Finding the pressure at which HfAlPd2 (Heusler) reaches a target density

The task is to find the pressure at which HfAlPd2 (Heusler) has a density of 11.52 g/cm³, to within 0.04 g/cm³. Calculations with LDA, performed in GPAW, provide the answer. Only the settings 0, 4, 8 and 16 GPa can be used in the calculations.

Starting at 0 GPa, the value comes out as 11.10 g/cm³. Because the current value is too low and pressure raises the density, the setting is moved accordingly. The run at 4 GPa gives 11.33 g/cm³. According to a straight line through the last two points, the target lies at roughly 7.3 GPa. At 8 GPa, the nearest available setting, the value is 11.55 g/cm³. Since this is within the tolerance, the search is complete.

All of the runs discussed so far are collected in the following table, in the order of execution.

\begin{tabular}{lr}
\hline
pressure (GPa) & density (g/cm³) \\
\hline
0 & 11.10 \\
4 & 11.33 \\
8 & 11.55 \\
\hline
\end{tabular}